**Ba2ZrTiSe6 (Pmm2): which pressure gave the lattice parameter a we were after**

The question was at which pressure the lattice parameter a of Ba2ZrTiSe6 (Pmm2) would reach 5.17 Å, within 0.01 Å, and we answered it with PET-OMat-S calculations in UPET. Only the settings 0, 1.5, 3 and 6 GPa are admissible for the calculations.

We started at 3 GPa and got 5.10 Å.

Since pressure usually shortens the lattice parameters, and our value was too low, we went to 1.5 GPa next. It came out at 5.13 Å.

From the last two runs, a linear estimate gave about −0.5 GPa. We could not run exactly there, so we took 0 GPa and got 5.17 Å.

That landed within the tolerance, which ended the search.

All of the runs from above are collected in the table below, first to last.

```
pressure (GPa)	a (Å)
3	5.10
1.5	5.13
0	5.17
```